**How to screen crystals that contain selenium for a target band gap**

Here we look for a crystal with a band gap of 1.566 eV, within 0.050 eV, among 13 crystals that contain selenium. One candidate at a time is calculated with PBEsol+D3(BJ) using GPAW 26.7.0. The structures used here were relaxed beforehand with a different method, PBE+D3(BJ).

We already know the mean atomic mass of all candidates. It is listed below.

| candidate | structure | mean atomic mass (u) |
|---|---|---|
| SrLi4Se2F2 | P4/mmm | 35 |
| GaCuSb2Se5 | P3m1 | 86 |
| GaSe | R3m | 74 |
| Al4TeSe2S | P3m1 | 53 |
| Sb2Te2Se | R3m | 116 |
| In2SeS | P3m1 | 85 |
| Bi2Se3 | Pnma | 131 |
| Sn2SeS3 | P3m1 | 69 |
| BiSbSe3 | Cm | 114 |
| Bi4Te4SeS | C2/m | 146 |
| Al3Se2S | Cm | 45 |
| Rb4SrSe2F2 | P4/mmm | 69 |
| Al2Se3 | P-3m1 | 58 |

What do earlier results for crystals that contain selenium tell us? Mostly, a higher mean atomic mass goes together with a smaller band gap, and we will let this guide the choice. First on the list is Al2Se3, which gives a band gap of 0.296 eV. That falls short, so the next candidate is SrLi4Se2F2, with a lower mean atomic mass of 35 u. Its result is 1.577 eV. Here we have found the crystal we wanted, after two runs.